Which of 11 films with (100) faces that contain arsenic has an electron affinity of 4.19 eV, within 0.07 eV? We calculated the electron affinity for one candidate at a time with PBEsol in the unnamed plane-wave code.

The table gives the mean nearest-neighbour distance of each candidate, taken from earlier calculations.

```
candidate,crystal structure,film,mean nearest-neighbour distance (Å)
Ga5Sb3As2(100),Imm2,4.2 Å,2.4878
Ga5AsP3N(100),Imm2,7.5 Å,2.2206
AlIn2Sb2As(100),Imm2,4.4 Å,2.5602
Al2CuAsSe2(100),I-4m2,3.9 Å,2.3751
Ba2MgAs2(100),Cmc2_1,9.1 Å,2.8344
Al2Ga3Sb4As(100),Imm2,8.6 Å,2.5862
Al5As2P3(100),Imm2,5.9 Å,2.3625
AlGa4As3P2(100),I-4m2,7.9 Å,2.3780
Al3BiAs2(100),I-4m2,4.2 Å,2.4548
Ga2In3As5(100),Imm2,4.2 Å,2.4800
La5As4P(100),Immm,4.3 Å,2.8105
```

Going by earlier results for films with (100) faces that contain arsenic, candidates with a larger mean nearest-neighbour distance should mostly have a smaller electron affinity, so the choice is made on that basis.

The search starts with Ga5Sb3As2(100), giving 3.89 eV.

That is too low, so next is a crystal with a smaller mean nearest-neighbour distance: AlGa4As3P2(100), at 2.3780 Å. It gives 4.19 eV.

That identifies the crystal sought, and no further candidates are needed.